# Finding the share of V replaced by Nb that gives V3Ni (Pm-3n) the wanted density

This search looks for the share of V replaced by Nb at which the density of V3Ni (Pm-3n) hits 7.37 g/cm³ to within 0.06 g/cm³, using PBEsol as implemented in Quantum ESPRESSO. Only 0, 16.7, 66.7, 83.3 and 100 % are available as settings for a run.

Our first setting is 0 %. It gives 7.18 g/cm³. The first run sat at one end of the available range and came out too low, so only settings on one side remain. The next run uses 66.7 % and gives 8.34 g/cm³.

A straight line through the last two runs reaches the target at about 11 %. The nearest setting we can use is 16.7 %, and it gives 7.50 g/cm³. The search ends without a match. The target of 7.37 g/cm³ lies between the results for 0 % and 16.7 %, which are neighbouring settings, but neither result is within the tolerance. The closer one is 16.7 %, with 7.50 g/cm³. A straight line between the two results reaches the target at about 10 %.